The goal is a band gap of 0.75 eV for Bi5SbS9 (single layer), give or take 0.01 eV. The question is what biaxial strain in its plane gets there. We use PBE calculations in VASP to find out. Runs were possible at a fixed set of settings only. These were 0, +1, +2 and +3 %.

We start at 0 %. The result is 0.91 eV.

With +1 %, the value is 0.82 eV. This setting comes next because the first run, at one end of the range, gave a value that was too high. Only one side was left to try.

A linear estimate puts the target at roughly +1.8 %. We try +2 %, the nearest setting, and get 0.75 eV.

This is close enough to the target of 0.75 eV. The search stops after three runs.